Among 10 crystals that contain lutetium, we look for one with a bulk modulus of 140.8 GPa, within 4.0 GPa. Each candidate is calculated in turn with SevenNet-0 in SevenNet. Known from earlier work, the formation energy of each candidate is shown below.

| candidate | formation energy (eV/atom) |
|---|---|
| LaLu5Al2O12 (Cm) | −3.51 |
| Lu3Sc5Te (P-62m) | −0.30 |
| LuTaSe4 (P-4m2) | −0.98 |
| LuNbO4 (Cmmm) | −3.06 |
| LuYO3 (P-3m1) | −3.57 |
| LuTaSiGeO8 (I-4m2) | −2.70 |
| Cs2LuTa2O8 (P4/mmm) | −2.52 |
| LuGa3O6 (Cm) | −2.32 |
| LaLuCu2O4 (C2/m) | −2.40 |
| LuPtBi (P4_2/mmc) | −0.83 |

Among crystals that contain lutetium, a higher formation energy has mostly gone with a lower bulk modulus in earlier results, and the search uses this.

Starting with LuTaSe4, we obtain a bulk modulus of 76.7 GPa.

Too low. The next candidate should have a lower formation energy, so we take Cs2LuTa2O8 (−2.52 eV/atom). Its result is 56.2 GPa.

The result for Cs2LuTa2O8 moved away from the target, against the rule of thumb. So the formation energy is not all that counts, and the search continues. Since the value falls short of the target, LuYO3 follows, with a lower formation energy of −3.57 eV/atom. It yields 153.7 GPa.

Based on a straight line through the last two values, the target lies at a formation energy of approximately −3.43 eV/atom. The closest candidate not yet calculated is LaLu5Al2O12, at −3.51 eV/atom, and its result is 139.3 GPa.

Its value matches the target of 140.8 GPa within the tolerance, so this is the crystal the search looked for.